**Screening crystals of space group P2/m for a specified volume per atom**

A crystal with a volume per atom of 23.267 Å³, within 0.600 Å³, was sought among 10 crystals of space group P2/m. The volume per atom was calculated for one candidate after another with MS2 in VASP. Known values of the mean atomic mass for all candidates are listed below.

```
candidate   mean atomic mass (u)
MnGaSe2Cl                     64
TaVO5                         45
MnGaSe2Br                     73
CoNi2IrSi8                    49
MnGaSe2I                      82
CoNi2WSi8                     49
BiSb                         165
HfTi5N6                       42
CoNi2RuSi8                    42
TaSbO5                        55
```

Earlier results for crystals of space group P2/m show that those with a higher mean atomic mass mostly have a larger volume per atom, and this was used to guide the choice of candidates. A value of 27.031 Å³ was obtained for MnGaSe2I, the first candidate. The result exceeded the target, and MnGaSe2Cl, whose mean atomic mass was 64 u, was chosen for its lower mean atomic mass. It gave 23.188 Å³. With this value the target of 23.267 Å³ is reached within the tolerance, and this crystal was taken as the answer after two runs.